We want to find, among 15 films with (010) faces, one with a surface energy of 0.90 J/m², give or take 0.08 J/m². Candidates are calculated one after another with SevenNet-l3i5+D3(BJ) in SevenNet 0.13.0.

The table below lists the mean nearest-neighbour distance for each candidate, taken from earlier calculations.

\begin{tabular}{lrrr}
\hline
candidate & crystal structure & film & mean nearest-neighbour distance (Å) \\
\hline
AlAgO2(010) & Pna2\_1 & 3.4 Å & 1.831 \\
ZnGeN2(010) & Pna2\_1 & 16.0 Å & 1.886 \\
CdPdO3(010) & Cc & 14.2 Å & 1.997 \\
AlInCu2O4(010) & C2/m & 4.5 Å & 1.857 \\
ZrHfO4(010) & Pc & 10.1 Å & 2.068 \\
HfO2(010) & P2\_1/c & 5.2 Å & 1.971 \\
SiGeN2O(010) & Cm & 9.0 Å & 1.695 \\
Zn2CdO3(010) & Imm2 & 10.0 Å & 1.981 \\
AlInAsP(010) & Cc & 12.2 Å & 2.427 \\
Ga3InAs4(010) & Cm & 6.1 Å & 2.467 \\
MgZnO2(010) & Cmmm & 3.9 Å & 1.949 \\
SiGeO4(010) & Pmn2\_1 & 17.3 Å & 1.810 \\
YF3(010) & Pnma & 3.5 Å & 2.221 \\
YTaO4(010) & C2/c & 11.1 Å & 1.948 \\
ZnCd3Te4(010) & Cm & 6.8 Å & 2.722 \\
\hline
\end{tabular}

The choice is guided by earlier results for films with (010) faces, in which candidates with a larger mean nearest-neighbour distance mostly have a lower surface energy.

The search begins with Ga3InAs4(010), giving 0.71 J/m². The value falls short of the target, which points to a smaller mean nearest-neighbour distance. The next candidate is AlInAsP(010), with 2.427 Å, giving 0.87 J/m². This is the crystal we were looking for, so the search ends here.